At which biaxial strain in the (0001) plane does the in-plane stress of MnFeTe2 (P-3m1) reach -1.450 GPa, within 0.200 GPa? We answer this with PBEsol calculations in VASP. Settings available for runs: -1, -0.5, +0.5 and +1 %. Intermediate values are not covered.

The search begins at +1 %, with a result of 1.584 GPa. The value so far is too high. Since more stretching needs more tensile stress, the next setting is -0.5 %, which gives -0.775 GPa.

A straight line through the last two runs reaches the target at about -0.93 %. The nearest available setting is -1 %, which gives -1.551 GPa. This matches the target of -1.450 GPa within tolerance. The search stops after three runs.

The table below lists all runs described above, in the order in which they were made.

| strain (%) | in-plane stress (GPa) |
|---|---|
| 1 | 1.584 |
| -0.5 | -0.775 |
| -1 | -1.551 |